### Crystals of space group C2/c: search by band gap

Target: band gap = 4.1 eV ± 0.2 eV. Candidates: 11 crystals of space group C2/c. Method: PBEsol in CP2K 2026.2, one candidate per run. All calculations use structures previously relaxed with r2SCAN. The mean atomic mass of each candidate is already known and is listed below.

```
candidate  mean atomic mass (u)
CdSi2SnO6                  38.3
BaN2                       55.1
Al2SiO5                    20.3
AuO                       106.5
YSc2In2N5                  47.8
SbO2                       51.3
FeSbO2F2                   41.3
CaCdSi2O6                  30.5
YTaO4                      55.6
CuSi2SnO6                  33.4
NaLiNb2O6                  31.2
```

For crystals of space group C2/c, earlier results indicate that the band gap is mostly smaller where the mean atomic mass is higher. The search uses this as a guide. AuO is calculated first. Its band gap is 0.0 eV. The result falls short of the target. The next candidate has a lower mean atomic mass: YTaO4 (55.6 u), giving 4.1 eV. The tolerance is met, and this crystal is the one looked for. The search took two runs.